Selecting from crystals that contain gallium by shear modulus

Which of 15 crystals that contain gallium has a shear modulus of 35.17 GPa, within 3.00 GPa? The shear modulus is calculated for one candidate at a time with MACE-MPA-0 in MACE.

Previous calculations give the following mean nearest-neighbour distances for the candidates.

| candidate | structure | mean nearest-neighbour distance (Å) |
|---|---|---|
| GaIn6P7 | R3 | 2.5202 |
| Mg3Zn3Al3GaO12 | Cm | 1.9431 |
| GaIn3Cu4O8 | P2/m | 1.9312 |
| Li3Al2GaO6 | P31m | 1.8003 |
| AlGa2In2SbAs4 | Cm | 2.5392 |
| Mg6Al3GaO12 | Cm | 1.9488 |
| HfGa2Co2 | I4/mmm | 2.4479 |
| AlGa4InN6 | P3m1 | 1.9628 |
| ScAl3Ga2N6 | Cm | 1.9245 |
| GaPd2Sb | Pmn2_1 | 2.6059 |
| Sc2GaN3 | P-3m1 | 2.2029 |
| AlGaIn4Sb6 | Pm | 2.7594 |
| Al3Ga2InSb6 | Pm | 2.6940 |
| LuGaO3 | cubic perovskite | 2.0570 |
| GaAlAs2 | P-4m2 | 2.4778 |

Earlier results for crystals that contain gallium show that those with a larger mean nearest-neighbour distance mostly have a lower shear modulus. This relation guides the choice of the next candidate. The first result, for Mg6Al3GaO12, is 44.25 GPa. The value lies above the target. Moving to a larger mean nearest-neighbour distance, the next choice is LuGaO3 (mean nearest-neighbour distance: 2.0570 Å), with the result 90.53 GPa. Against expectation, LuGaO3 gives a value further from the target. Mean nearest-neighbour distance evidently does not decide the outcome alone, and the search proceeds. Being too high, the last result points to a larger mean nearest-neighbour distance. GaPd2Sb, with 2.6059 Å, is calculated next and gives 30.80 GPa. From the last two results, a straight line indicates a mean nearest-neighbour distance of roughly 2.5657 Å. AlGa2In2SbAs4, whose mean nearest-neighbour distance of 2.5392 Å is nearest among those left, gives 25.43 GPa. The result for AlGa2In2SbAs4 moved away from the target, contrary to the rule of thumb, so mean nearest-neighbour distance is not all that matters. The search continues. Being too low, the last result points to a smaller mean nearest-neighbour distance. GaAlAs2, with 2.4778 Å, is calculated next and gives 34.14 GPa. This candidate satisfies the target within the tolerance, which completes the search after five runs.